For Ni3Cu3Sn2 (R3m), we search for the pressure that gives a density of 9.74 g/cm³ within 0.02 g/cm³, using WC in SIESTA 5.4.2. For this question, the data set offers runs at 0, 1.5, 3, 4.5 and 6 GPa and nowhere else.

We start at 3 GPa and obtain 9.57 g/cm³.

So far the result is too low. Because pressure raises the density, the next run uses 6 GPa and obtains 9.74 g/cm³.

The result is close enough to the target, and no further run is needed.